The target is a density of 4.32 g/cm³ for MgZnO2 (P3m1), with a tolerance of 0.01 g/cm³. The setting varied is the biaxial strain in the (0001) plane. Each run uses WC in Quantum ESPRESSO. Calculations are available only at -2.25, -1.5, -0.75 and 0 %.

The search starts at 0 %. The result is 4.26 g/cm³. A result that is too low calls for a change of setting. The change is chosen because stretching a crystal usually lowers its density. −1.5 % is taken next. It yields 4.32 g/cm³. The tolerance is met. The search took two runs in total.